### Finding the thickness of a film with (100) faces that gives MgZn4S5 (I-4) its wanted surface energy

Calculations with PBEsol in GPAW 26.7.0 tell us at which thickness of a film with (100) faces the surface energy of MgZn4S5 (I-4) equals 0.794 J/m² within 0.010 J/m². Only the settings 4.3, 8.6, 12.8 and 17.1 Å are available for a run, and the search stays within them.

Starting at 17.1 Å, we find 0.999 J/m². The search starts at the end of the available range, but the value there is too high. As a result, every remaining candidate lies on one side, and 8.6 Å comes next. It yields 0.997 J/m².

We continue in the same direction to 4.3 Å, since the last step did not go far enough. The result is 0.789 J/m². With this value inside the tolerance, no further run is needed.